The aim is to find the share of Cs replaced by Na at which CsF (rock salt) attains a longitudinal speed of sound of 3.2 km/s (tolerance 0.1 km/s). Calculations with PBEsol in Quantum ESPRESSO 7.5 are used to answer this. Calculations are available only at the following settings: 0, 25, 75 and 100 %.

The run at 100 % returns 5.7 km/s. An extreme setting was used for the first run, and the resulting value exceeded the target. The remaining settings all lie on one side of it. Of these, 75 % came next and gave 4.2 km/s.

Moving further in the same direction, the next run is made at 0 %, with the result 2.9 km/s. A linear estimate from the last two results places the target near 17 %. At 25 %, the closest setting available, the value is 3.2 km/s. With this result inside the tolerance, the search stops.